**Search among crystals that contain rhenium for a wanted volume per atom**

Question: which of 16 crystals that contain rhenium has a volume per atom of 22.11 Å³, within 0.20 Å³? The volume per atom is calculated for one candidate at a time with r2SCAN+D3(BJ) in VASP.

Listed below, the mean atomic mass of every candidate, known beforehand.

```
candidate   structure  mean atomic mass (u)
Re2WS6          P-6m2                 83.18
NbReTe2S2       P-6m2                 99.74
ReWS4            C2/m                 83.05
ReMo3Te4S4         Pm                 92.73
ReMoTe4            Cm                132.09
ReMo3S8          Pmm2                 60.88
TaNb2ReS8        P2/m                 67.45
ReMo3S8         P-6m2                 60.88
Ta2ReMoS8        Pmm2                 75.05
Re2Mo2SeS7       P3m1                 72.31
NbReTe2S2      Pmn2_1                 99.74
ReMo3Se3S5       P3m1                 72.61
ReSeS           P-6m2                 99.08
ReWMo2P4I4         Pm                 99.45
ReTeS           P-6m2                115.29
ReMoSeS3           Pm                 76.22
```

For crystals that contain rhenium, mean atomic mass and volume per atom have mostly risen together in earlier results: a higher mean atomic mass, a larger volume per atom. Candidates are picked accordingly.

First run on TaNb2ReS8: 19.10 Å³. A higher mean atomic mass should raise the result. Candidate ReMo3Te4S4 (92.73 u) gives 21.31 Å³. Being below the target, this result points to a crystal with a higher mean atomic mass. NbReTe2S2 (Pmn2_1), whose mean atomic mass is 99.74 u, gives 22.24 Å³. This crystal meets the target within tolerance, found after three runs. End of search.